Target: a Fermi velocity of 2.300 ×10⁵ m/s, within 0.300 ×10⁵ m/s. The candidates are 9 crystals that contain copper. Their Fermi velocity is calculated one by one with PBEsol in SIESTA.

Each candidate already has a calculated mean nearest-neighbour distance. The values are as follows.

| candidate | mean nearest-neighbour distance (Å) |
|---|---|
| ZnCuTe2 (P3m1) | 2.578 |
| CuSn (P4/nmm) | 2.669 |
| CuBi (rock salt) | 2.782 |
| ZrAlCu2 (Heusler) | 2.671 |
| Cu2AuSn (P4/mmm) | 2.770 |
| NiCuRu2 (Cm) | 2.512 |
| NbCu (CsCl type) | 2.666 |
| InCu2Sn (Cmmm) | 2.879 |
| Mg2CdCu (Heusler) | 2.841 |

Earlier results cover crystals that contain copper. In them, a higher Fermi velocity usually accompanies a larger mean nearest-neighbour distance. That trend guides which candidate comes next.

First candidate: CuSn. The calculation gives 9.398 ×10⁵ m/s. The result is above the target. So a crystal with a smaller mean nearest-neighbour distance comes next: NiCuRu2, at 2.512 Å. It yields 2.468 ×10⁵ m/s. It matches the target of 2.300 ×10⁵ m/s. The search stops after two runs.